We want to find which of 15 crystals that contain silicon has a band gap of 7.85 eV, within 0.20 eV. We calculate the band gap for one candidate at a time with PBE0@PBE in GPAW 26.7.0. The calculations use crystal structures that we relax beforehand with PBE. The following table gives the mean atomic mass for each candidate, which is known before the search.

```
candidate          mean atomic mass (u)
SiGe (Pmm2)                          50
Hf2SiSnO8 (Immm)                     53
HfSi2N4 (Cc)                         42
Y2Si2O7 (C2/m)                       31
ZrSiO4 (F-43m)                       31
NaLiSi2Ge2N6 (Cm)                    26
SiSnC2 (P3m1)                        43
SiO2 (P6_3/mmc)                      20
ZrSiO4 (P2/c)                        31
ZnAg2SiSe4 (I-4)                     78
SiGeSn2O8 (Imm2)                     39
Si7Ge (Pm)                           34
MgSiN2 (Pna2_1)                      20
SiO2 (P2_13)                         20
YInSi2O7 (C2)                        34
```

Earlier results for crystals that contain silicon show that those with a higher mean atomic mass mostly have a smaller band gap. I use this to guide the choice.

For the first candidate, YInSi2O7, we obtain 6.01 eV. The value falls short of the target. We therefore try SiO2 (P6_3/mmc), which has a lower mean atomic mass of 20 u, and obtain 7.84 eV. This matches 7.85 eV within the tolerance, so the search ends here after two runs.